Matching a wanted mean nearest-neighbour distance within crystals of space group C2/m: a computational search

Using SIESTA with optB88-vdW, we calculate the mean nearest-neighbour distance of 12 crystals of space group C2/m, one at a time, until one reaches 1.8437 Å within 0.0200 Å.

The candidates and their known mean atomic mass are as follows.

| candidate | mean atomic mass (u) |
|---|---|
| ZrO2 | 41.07 |
| LaYO3 | 55.16 |
| Mg3Sb2 | 63.29 |
| Zr2TiSiO8 | 32.20 |
| YAlGaN3 | 37.94 |
| AlGaInN3 | 42.26 |
| ZrHfO4 | 55.62 |
| TiO2 | 26.62 |
| HfSnO4 | 60.20 |
| Sr2HfTiO6 | 49.76 |
| BaC2 | 53.78 |
| Ta5CrC6 | 85.73 |

Among crystals of space group C2/m, a higher mean atomic mass has mostly gone with a larger mean nearest-neighbour distance in earlier results. We use this to pick candidates. Our first calculation, for Zr2TiSiO8, yields 1.9048 Å. The result is above the target. Next is TiO2, with a lower mean atomic mass of 26.62 u, giving 1.8623 Å. This crystal fits the search, and no further candidates need to be checked.